At which biaxial strain in the (001) plane does the volume per atom of Na3Cu5O4 (Cm) come to 13.734 Å³, within 0.010 Å³? To answer this, PBEsol calculations are run in VASP 6.6.1 at several settings. Calculations are possible at -2.4, -1.6, -0.8 and 0 %. Settings in between these values are not covered.

Starting at -1.6 %, the calculation returns 13.557 Å³. So far the value is too low. It is known that stretching a crystal usually gives it more volume, and this points to 0 % as the next setting. The run there returns 13.729 Å³. This result is within the tolerance, so the search ends here.